Control of the density of states near the Fermi level of Hf3AlN (Cmcm) through the share of Hf replaced by Zr

Calculations with VASP at the MS-PBEl level were used to find the share of Hf replaced by Zr for which the density of states near the Fermi level of Hf3AlN (Cmcm) lies within 0.004 states/eV per atom of 0.551 states/eV per atom. I could run the calculations only at the following settings: 0, 33.3, 66.7, 83.3 and 100 %.

A first run at 0 % resulted in 0.492 states/eV per atom. At the extreme setting used first, the result came out too low. This left settings on one side only, and the following run, at 66.7 %, gave 0.549 states/eV per atom. Since this value lies within the tolerance, no further runs were needed, and the search took two runs in total.